### Search over strain along [0001] under uniaxial stress for a target minimum direct gap in Al3GaO6 (R3)

Calculations with PBEsol in Quantum ESPRESSO determine at which strain along [0001] under uniaxial stress the minimum direct gap of Al3GaO6 (R3) comes to 4.78 eV within 0.01 eV. The available settings are limited to 0, +1, +2 and +3 %.

Our starting point is 0 %, with a result of 4.86 eV. Since the first run starts from the edge of the range and gives too high a value, the search can only move one way. The run with +2 % follows and gives 4.69 eV.

A linear estimate from the last two runs places the target near +0.9 %. We run the closest available setting, +1 %, and obtain 4.78 eV. The result meets the target of 4.78 eV within the tolerance, so the search stops after three runs.